**Finding the biaxial strain in the (10-10) plane that gives HfFeGe (P-62m) a chosen density**

PET-MAD-S 1.6 calculations in UPET are used to find the biaxial strain in the (10-10) plane at which the density of HfFeGe (P-62m) equals 11.75 g/cm³ to within 0.02 g/cm³. Runs are available at -3, -2, -1 and 0 % and at no other settings.

Starting at 0 %, we get a result of 11.38 g/cm³. The value obtained so far is too low. Since stretching a crystal usually lowers its density, the next run uses −1 %, which gives 11.50 g/cm³. A straight line through the last two runs reaches the target at about −3.1 %. The nearest available setting is −3 %, which gives 11.76 g/cm³. The result is close enough to the target of 11.75 g/cm³, and no further runs are needed.